**Search among crystals that contain tellurium for a given mean nearest-neighbour distance**

Goal: find one of 13 crystals that contain tellurium with a mean nearest-neighbour distance of 2.5504 Å, within 0.0200 Å. Candidates are calculated one by one with PET-OMAD-S+D3(BJ) in UPET.

Candidates and their known mean atomic mass:

| candidate | structure | mean atomic mass (u) |
|---|---|---|
| Mg6SnTe3S4 | Immm | 55 |
| NaAsTeSe | P3m1 | 76 |
| SiTeO4 | Cmmm | 37 |
| ScAsTe2Se | R3m | 91 |
| Mo2TeS3 | Cm | 69 |
| Mg3ZnCd4Te8 | I-4m2 | 101 |
| BiSbTeSe2 | C2/m | 123 |
| PbBi4Te7 | P-3m1 | 161 |
| Hg2TeSe | R3m | 152 |
| ZnCd3HgTe5 | Cm | 124 |
| Mg2HgTe2Se | P3m1 | 97 |
| MoTeSe | P-3m1 | 101 |
| Zn4TeSe2S | Pmm2 | 72 |

For crystals that contain tellurium, earlier results link the two properties. Those with a higher mean atomic mass mostly have a larger mean nearest-neighbour distance. The next candidate is chosen on this basis.

The first candidate is PbBi4Te7. Its mean nearest-neighbour distance comes out as 3.0775 Å. Too high. We pick a candidate with a lower mean atomic mass, ScAsTe2Se (91 u). The result is 2.7404 Å. By a straight line through the last two points, the target lies at a mean atomic mass near 52 u. We pick Mg6SnTe3S4, with 55 u. It gives 2.6237 Å. The result is above the target. Next is SiTeO4, whose mean atomic mass is lower, at 37 u. It gives 1.8590 Å. No crystal was found. The mean atomic mass of the wanted crystal is expected to lie between 37 u and 55 u, given the results and the rule that guided the search. None of the remaining candidates falls there. The nearest value came from Mg6SnTe3S4: 2.6237 Å. The search used four runs in total.